The question is which of 10 films that contain manganese has a work function of 4.89 eV, within 0.03 eV. I calculate the work function for one candidate at a time with PBEsol in GPAW 26.7.0.

The table below lists the mean nearest-neighbour distance of each candidate, taken from earlier calculations.

```
candidate        crystal structure   film  mean nearest-neighbour distance (Å)
MnFe(110)                CsCl type  5.9 Å                                 2.37
Mn2AgPdAs2(001)              P-4m2  6.5 Å                                 2.72
NbMn(010)                     Cmmm  6.7 Å                                 2.55
MnFeB2(010)                 Pmc2_1  8.1 Å                                 1.92
MnBi(10-10)              NiAs type  7.3 Å                                 2.74
VMnO4(100)                    Cmmm  6.3 Å                                 1.81
Mn2CuSn(100)                  Ama2  4.3 Å                                 2.59
MnCo2Si(110)               Heusler  5.9 Å                                 2.36
V2MnCo(110)                 P4/mmm  6.1 Å                                 2.39
Mn2Ga5(100)                 P4/mbm  8.7 Å                                 2.55
```

Guide for the search: among films that contain manganese, earlier results show that a larger mean nearest-neighbour distance mostly comes with a smaller work function.

My first calculation is for Mn2AgPdAs2(001). It gives 4.21 eV.

Too low. The next candidate has a smaller mean nearest-neighbour distance: MnCo2Si(110) (2.36 Å). The result is 4.87 eV.

This crystal is the one I was looking for, so the search ends here.